Dependence of the band gap of LuYAl2O6 (P-3m1) on biaxial strain in the (0001) plane

At which biaxial strain in the (0001) plane does LuYAl2O6 (P-3m1) attain a band gap of 3.63 eV, to within 0.01 eV? This was determined from PBE calculations performed with Quantum ESPRESSO. Calculations are available only at the following settings: -1.6, -0.8, 0, +0.8 and +1.6 %.

An initial calculation at -0.8 % yields 3.69 eV.

This lies above the target. A second run at 0 %, needed to determine the direction of change, yields 3.63 eV.

This lies within the tolerance of the target value, and the search therefore stops here.